Which of 10 films with (11-20) faces reaches an electron affinity of 4.214 eV, within 0.070 eV? We compute candidates one by one using LDA in Quantum ESPRESSO. The structures come from an earlier relaxation with PBEsol, a different method from the one used here.

The band gaps of the candidates come from earlier calculations and are listed below.

```
candidate         crystal structure                   film  band gap (eV)
MgTe(11-20)                wurtzite                 20.5 Å            2.4
MgZnSe2(11-20)                 P3m1                  8.2 Å            2.3
CdS(11-20)                        –  8 Å, S at the surface            1.7
ScAlMgO4(11-20)                 R3m                  8.1 Å            3.6
ZnS(11-20)                 wurtzite                  9.5 Å            2.5
GeSiC2(11-20)                   R3m        9.5 Å, H-capped            2.1
CdPbTe2(11-20)                 R-3m                  8.8 Å            0.4
ZnCd2Te2S(11-20)               P3m1                  8.6 Å            1.4
InAlSb2(11-20)                  R3m                  9.0 Å            0.7
CdZnS2(11-20)                   R3m                  7.9 Å            1.9
```

Among films with (11-20) faces, a larger band gap mostly goes with a smaller electron affinity, according to earlier results. The search uses this to pick candidates.

We begin the search at CdPbTe2(11-20), which yields 4.491 eV.

That is too high, so we move to a crystal with a larger band gap: InAlSb2(11-20), at 0.7 eV. It gives 4.210 eV.

That settles it. This crystal is the one sought, found after two runs.